Target: an elastic constant C13 of 29.4 GPa, within 0.8 GPa, among 8 crystals of space group R3m that contain phosphorus. Candidates were calculated one by one with PBE in CP2K.

The mean nearest-neighbour distance of each candidate is already known from earlier calculations:

```
candidate   mean nearest-neighbour distance (Å)
Al2AsP                                    2.413
Al4AsP3                                   2.395
Ga2AsP                                    2.421
Al4AsP2N                                  2.223
GaTlAsP                                   2.484
AlIn3Sb2P2                                2.651
In2AsP                                    2.615
InBP2                                     2.138
```

For crystals of space group R3m that contain phosphorus, earlier results show that a larger mean nearest-neighbour distance mostly goes with a lower elastic constant C13. The choice of candidate follows this.

We began with InBP2, which gives 47.8 GPa. Above the target, hence a larger mean nearest-neighbour distance: GaTlAsP, with 2.484 Å, gives 25.8 GPa. Linearly, the target should lie at a mean nearest-neighbour distance of about 2.427 Å. The nearest remaining crystal is Ga2AsP (2.421 Å), which gives 29.5 GPa. This crystal matches the target of 29.4 GPa, and the search stops.